# The pressure at which Si2CO6 (C2) reaches a desired mean nearest-neighbour distance

This search asks which pressure gives Si2CO6 (C2) a mean nearest-neighbour distance of 1.477 Å, to within 0.001 Å. Each step is a PBEsol calculation in VASP. We can compute the crystal only at 0, 2.5, 5 and 10 GPa.

At 2.5 GPa, the calculation returns 1.485 Å. The value so far is too high. Since pressure usually brings the atoms closer together, the next run moves to 5 GPa, which gives 1.482 Å. A linear estimate from the last two results points to about 9.2 GPa. We run the closest setting, 10 GPa, and get 1.477 Å. That meets the target of 1.477 Å within the tolerance, so no further runs are needed.

The table that follows brings the runs together in the order in which we performed them.

| pressure (GPa) | mean nearest-neighbour distance (Å) |
|---|---|
| 2.5 | 1.485 |
| 5 | 1.482 |
| 10 | 1.477 |